# Searching crystals that contain cobalt for a chosen product of resistivity and mean free path

Our goal is a product of resistivity and mean free path of 14.634 ×10⁻¹⁶ Ω m², within 0.400 ×10⁻¹⁶ Ω m², among 11 crystals that contain cobalt. We compute the product of resistivity and mean free path of one candidate after another with PBEsol in VASP.

From earlier calculations, each candidate has the following volume per atom:

\begin{tabular}{lr}
\hline
candidate & volume per atom (Å³) \\
\hline
MnCo2Pt (Pmmm) & 11.5 \\
Co2NiRh (P3m1) & 11.4 \\
CoNiRu2 (R-3m) & 12.0 \\
TlCo2Se2 (I4/mmm) & 18.8 \\
MnFeCoNi (P3m1) & 10.2 \\
TiAlCoRh (P4mm) & 12.9 \\
HfCo2Si2 (I4/mmm) & 13.0 \\
CoRhRu (I4mm) & 12.3 \\
FeCoNiPt (Pmm2) & 11.9 \\
TiCo3 (I4/mmm) & 11.3 \\
TaAlCoIr (P4mm) & 13.5 \\
\hline
\end{tabular}

Among crystals that contain cobalt, a larger volume per atom mostly goes with a larger product of resistivity and mean free path, according to earlier results. This guides our next pick.

We start with TaAlCoIr, whose product of resistivity and mean free path comes out at 9.028 ×10⁻¹⁶ Ω m².

The value is too low. Next comes TlCo2Se2, whose volume per atom of 18.8 Å³ is larger, and it gives 14.877 ×10⁻¹⁶ Ω m².

The result lies within the tolerance of the target, which makes this the crystal we seek.